### Finding the share of Si replaced by Ge that gives CoNi2Si6 (Immm) the wanted density of states near the Fermi level

We want the share of Si replaced by Ge that brings the density of states near the Fermi level of CoNi2Si6 (Immm) to 0.29 states/eV per atom, allowing 0.01 states/eV per atom either way. Calculations with LDA in GPAW settle this. We took structures that had already been relaxed with PBE. The settings we can compute are limited to 0, 33.3, 50, 83.3 and 100 %.

At 100 %, the first run gives 0.40 states/eV per atom.

A first run at the outermost setting gave a value that was too high. The only way to go from there is toward the other end, so we tried 50 % next and got 0.29 states/eV per atom.

That falls within the tolerance, which finishes the search after two runs.